### Searching among crystals that contain arsenic for a target band gap

To find which of 8 crystals that contain arsenic reaches a band gap of 1.07 eV within 0.04 eV, the candidates are calculated one by one with revPBE+D3(BJ) in SIESTA 5.4.2. The table below lists the volume per atom of each candidate, taken from earlier calculations.

```
candidate,volume per atom (Å³)
Al3AsP2 (P3m1),20.784
Mg4As2Se (P-6m2),26.939
In2AsP (P-4m2),27.046
In3AsP2 (P3m1),26.568
Ga3AsP2 (P3m1),21.192
GaInAs2 (R3m),26.012
Al2InAs3 (P3m1),24.588
Al2AsP (P-4m2),21.290
```

Within crystals that contain arsenic, earlier results show that the band gap is mostly smaller where the volume per atom is larger. This tendency guides the selection. For In3AsP2, the first candidate, the band gap comes out as 0.41 eV. To bring the value up, the next candidate is Al2InAs3, whose volume per atom is smaller at 24.588 Å³. The result is 1.05 eV. With this result inside the tolerance, the search among crystals ends after two runs.